A search over the share of Na replaced by Li for a target density of NaH (rock salt)

Using SIESTA at the PBE level, I search for the share of Na replaced by Li that brings the density of NaH (rock salt) to 1.284 g/cm³, with a tolerance of 0.030 g/cm³. I could only run calculations at 0, 25, 50, 75 and 100 %, so the answer is restricted to these settings.

The initial run at 100 % gives a value of 0.807 g/cm³. My first result, obtained at one limit of the settings, was below the target. With only one direction left to explore, I ran 50 % next and obtained 1.160 g/cm³.

The last two runs, joined by a straight line, put the target at roughly 32 %. At 25 %, the nearest available setting, I find 1.288 g/cm³. This is close enough to 1.284 g/cm³ to meet the tolerance, and I stopped there.